**A worked example: the volume per atom of HfO2 (P2_1/c) as a function of the biaxial strain in the (001) plane**

Here we want to know what biaxial strain in the (001) plane brings the volume per atom of HfO2 (P2_1/c) to 11.24 Å³, within a tolerance of 0.04 Å³. Each step is a calculation with PBEsol using Quantum ESPRESSO. Before you choose, check which settings are available. The calculations exist only for -3, -1.5, 0, +1.5 and +3 %.

As a first run, we take 0 %. This gives 11.42 Å³.

So far the value is too high. Since stretching a crystal usually gives it more volume, the next setting should lie on the side this points to, so we try -3 %. It gives 11.08 Å³.

From the last two runs, a linear estimate puts the target at roughly -1.6 %. We take -1.5 %, the nearest available setting, and obtain 11.24 Å³.

We are now within the tolerance, which ends the search after three runs.